Searching among crystals of space group F-43m for a wanted formation energy

This section searches 13 crystals of space group F-43m for one with a formation energy of -0.561 eV/atom. A deviation of 0.100 eV/atom is allowed. Each candidate is calculated separately with PBE in GPAW. For each candidate, the mean nearest-neighbour distance is already known from earlier work. The table shows these values.

| candidate | mean nearest-neighbour distance (Å) |
|---|---|
| BaZrSnPbO6 | 2.25 |
| LaMgAlAu | 3.12 |
| ZnIn4HgS8 | 2.54 |
| MnInAgPd | 2.82 |
| CsRbGeF6 | 2.14 |
| GaNiPtRe | 2.65 |
| TaPd5 | 2.72 |
| V4GaS8 | 2.31 |
| SrMgFeH6 | 1.79 |
| TiNiCu2 | 2.55 |
| AlCoCuRu | 2.54 |
| MnCoCuPb | 2.70 |
| TiAlAgRu | 2.71 |

We use a trend to guide the search. For crystals of space group F-43m, earlier results link a larger mean nearest-neighbour distance to a higher formation energy in most cases.

The first candidate is MnInAgPd. Its formation energy comes out as -0.121 eV/atom.

Since the value is too high, the search moves to a smaller mean nearest-neighbour distance. The next candidate is MnCoCuPb, with 2.70 Å. It gives 0.346 eV/atom.

The rule of thumb did not work for MnCoCuPb. Its result moved away from the target. Clearly, the mean nearest-neighbour distance is not the only factor. The search goes on. Since the value is too high, the search moves to a smaller mean nearest-neighbour distance. The next candidate is BaZrSnPbO6, with 2.25 Å. It gives -2.335 eV/atom.

A linear estimate from the last two results gives a mean nearest-neighbour distance of about 2.55 Å. The closest remaining candidate is TiNiCu2, at 2.55 Å. Its result is -0.156 eV/atom.

The value lies above the target. A crystal with a smaller mean nearest-neighbour distance is therefore next. This is V4GaS8, at 2.31 Å. The result is -0.933 eV/atom.

Since the value is too low, the search moves to a larger mean nearest-neighbour distance. The next candidate is ZnIn4HgS8, with 2.54 Å. It gives -0.552 eV/atom.

The result lies within the tolerance. This crystal is the answer, found after six runs.